Calculations with PET-OMat-S in UPET were used to establish at which biaxial strain in the (10-10) plane the volume per atom of Si4Sn (R-3m) comes to 22.782 Å³, with a tolerance of 0.080 Å³. No settings other than -2.4, -1.2, 0, +1.2 and +2.4 % are accessible in the calculations.

An initial calculation at 0 % resulted in 23.176 Å³.

As the result is too high and stretching a crystal usually gives it more volume, the search was moved accordingly. With -1.2 %, 22.799 Å³ was obtained. This lies within the tolerance, and the search was completed.